## CuF2 (single layer): the film height as a function of the biaxial strain in its plane

For CuF2 (single layer), the film height is to be brought to 1.908 Å, within 0.005 Å, by varying the biaxial strain in its plane. Calculations with TPSS in VASP supply the values. No setting other than 0, +1, +2 and +4 % is available for a run.

Starting at +2 %, the calculation returns 1.854 Å. This is too low, and one run does not show which direction to take. A second run at 0 % gives 1.909 Å. The search ends here, after two runs. The result is within the tolerance. Interpolation between the runs gives about +0.04 % for a value of exactly 1.908 Å.